## Which of the single layers has the ionisation energy we want

The task is to find, among 14 single layers, one with an ionisation energy of 6.58 eV, give or take 0.10 eV. Candidates are calculated one by one with LDA in VASP. Earlier calculations already give the band gap of each candidate, as the table below shows.

| candidate | band gap (eV) |
|---|---|
| Ge4Te2SeS | 0.76 |
| NbReSe4 | 1.32 |
| GaP | 1.52 |
| TiPbBr6 | 1.40 |
| Sn8Te3Se4S | 0.46 |
| In2Se3 | 1.17 |
| GaAs | 0.26 |
| AlBN2 | 3.31 |
| B3PN2 | 1.94 |
| Mg4I3Br5 | 3.81 |
| PtO2 | 1.64 |
| MnSnP2S6 | 0.65 |
| GaN | 2.44 |
| PbIBr | 2.23 |

The choice is guided by what earlier results show for single layers: those with a larger band gap mostly also have a higher ionisation energy.

1. Beginning with MnSnP2S6, we obtain an ionisation energy of 5.37 eV.
2. The last result is too low. Going to a larger band gap means PbIBr, with 2.23 eV, and its result is 6.53 eV.

This crystal is the one the search set out to find.